We have 9 crystals that contain oxygen and want one with an effective electron mass of 0.217 mₑ, give or take 0.010 mₑ. Each candidate gets its own PBEsol calculation in Quantum ESPRESSO 7.5. We take the structures as relaxed with LDA and do not relax them again.

The table below shows the minimum direct gap of every candidate, taken from earlier calculations.

| candidate | minimum direct gap (eV) |
|---|---|
| Mg2HfPbO6 (Amm2) | 1.2 |
| Mg3ZnO4 (P3m1) | 2.2 |
| Sr2HfPbO6 (Amm2) | 1.6 |
| LiAlO2 (R-3m) | 6.9 |
| Zr3HfO8 (C222) | 4.1 |
| AlInO3 (R3c) | 2.6 |
| Ba2HfPbO6 (P4/mmm) | 1.1 |
| BaZrO3 (cubic perovskite) | 3.4 |
| Na2CdSe2O6 (R-3m) | 4.0 |

Earlier data on crystals that contain oxygen suggest that the minimum direct gap and the effective electron mass rise together: a larger minimum direct gap mostly comes with a larger effective electron mass. The choice of candidates follows this. For Sr2HfPbO6, the first candidate, the calculation returns 0.262 mₑ. To bring the value down, we try Ba2HfPbO6, with a minimum direct gap of 1.1 eV, which is smaller. It returns 0.212 mₑ. With that, the search finds its crystal and ends.